Using GPAW with PBE, the density is calculated for one of 12 crystals of space group Cmmm after another, until one comes within 0.100 g/cm³ of 7.040 g/cm³.

Below is the mean atomic mass of each candidate, known beforehand.

| candidate | mean atomic mass (u) |
|---|---|
| ZrFeH2 | 37.27 |
| TaVAl6 | 49.22 |
| TiNb5N6 | 49.70 |
| CaLiCu4 | 50.20 |
| ZrGa2 | 76.89 |
| NbTeO | 78.83 |
| TaNiO4 | 50.61 |
| HfTiO4 | 48.39 |
| HfTiSi2 | 70.63 |
| HfTiGe2 | 92.90 |
| TaAg | 144.41 |
| MoGeO4 | 38.76 |

For crystals of space group Cmmm, earlier results point to a simple pattern: the mean atomic mass and the density tend to rise together. A higher mean atomic mass mostly means a higher density, and the choice follows from that. The search starts with CaLiCu4, which gives 5.145 g/cm³. Too low. Moving to a higher mean atomic mass, the next choice is ZrGa2 (76.89 u), which yields 7.088 g/cm³. So this is the crystal in question, and the search stops after two runs.